We seek the biaxial strain in the (0001) plane at which the volume per atom of MnGeO3 (R-3) equals 10.88 Å³ to within 0.02 Å³. The calculations use rigid-ion Morse as implemented in LAMMPS. Runs are limited to 0, +0.8, +1.6 and +2.4 %, and no intermediate settings are available.

At 0 %, the starting point, the result is 10.53 Å³.
So far the value is too low. It is known that stretching a crystal usually gives it more volume. The search therefore moves to +0.8 %, which gives 10.65 Å³.
From the last two runs, a linear estimate puts the target at roughly +2.33 %. The run at +2.4 %, the nearest available setting, gives 10.89 Å³.
The target value is thus reached within the tolerance, and the search ends at this point.

A summary of these runs, in the order in which they were performed, is given in the following table.

```
strain (%)	volume per atom (Å³)
0	10.53
0.8	10.65
2.4	10.89
```